In this protocol the density of 16 crystals of space group P4/mmm that contain ruthenium is calculated one crystal after the other with PBEsol in GPAW until one of them reaches 10.080 g/cm³ within 0.300 g/cm³. The candidates are listed below together with their mean atomic mass, which is known beforehand.

| candidate | mean atomic mass (u) |
|---|---|
| TiAgRu2 | 89.5 |
| Sr2TiRuO6 | 42.0 |
| NiPt2Ru | 137.5 |
| NbAlRu2 | 80.5 |
| TiTaRu2 | 107.7 |
| TiRu2W | 108.5 |
| FeRu | 78.5 |
| Ba2TaRuO6 | 65.3 |
| Sr2CaRu3O9 | 44.2 |
| Nb2FeRu | 85.7 |
| HfRuN2 | 76.9 |
| HgRu2Si | 107.7 |
| PdRu | 103.7 |
| Cr2FeRuN | 55.0 |
| Hf2VRu | 127.2 |
| NiCu2Ru | 71.7 |

In earlier results for crystals of space group P4/mmm that contain ruthenium, those with a higher mean atomic mass have mostly shown a higher density too, and the selection of candidates relies on this. For TiRu2W, with which the search opens, the result is 12.575 g/cm³. Since the result lies above the target, we turn to a crystal with a lower mean atomic mass, namely NbAlRu2 at 80.5 u. It gives 9.298 g/cm³. By a straight line through the last two results, the target lies near a mean atomic mass of 87.2 u. Nb2FeRu comes closest among the rest (85.7 u) and gives 9.637 g/cm³. To raise the value toward the target, a crystal with a higher mean atomic mass is chosen next: PdRu, at 103.7 u, which gives 12.376 g/cm³. The straight line through the last two results hits the target near 88.6 u in mean atomic mass. Of the crystals left, TiAgRu2 is nearest, with 89.5 u. It comes out at 10.083 g/cm³. This crystal thus meets the target within the tolerance, which concludes the search after five runs.